Among 15 crystals of space group C2/m, the aim is to find one with a formation energy of -2.365 eV/atom, within 0.070 eV/atom, calculating one candidate at a time with PBE in Quantum ESPRESSO. Each candidate's mean atomic mass is known in advance, as the following table shows.

| candidate | mean atomic mass (u) |
|---|---|
| FeNi4 | 58.12 |
| Y6AlGaN8 | 46.39 |
| NbW3Si6Ge2 | 79.85 |
| PdPt | 150.75 |
| FeNi2B3 | 34.28 |
| BaSrAl8 | 44.08 |
| Ge5Pb | 95.06 |
| Zr2Hf4NbN7 | 77.67 |
| VO2 | 27.65 |
| Co2SiGe | 54.65 |
| CoIr2Ru | 136.11 |
| ZnNi3Pt2 | 105.27 |
| Ga6SbPS4 | 58.28 |
| BaCu2As2 | 82.85 |
| NbReSi4 | 65.24 |

For crystals of space group C2/m, earlier results indicate that a higher mean atomic mass usually comes with a higher formation energy. The search uses this as a guide.

For NbW3Si6Ge2, the first candidate, the formation energy comes out as -0.257 eV/atom. The result is too high, so the next candidate should have a lower mean atomic mass: VO2, at 27.65 u, which gives -2.380 eV/atom. Here the tolerance is met, and this crystal is the one that was looked for.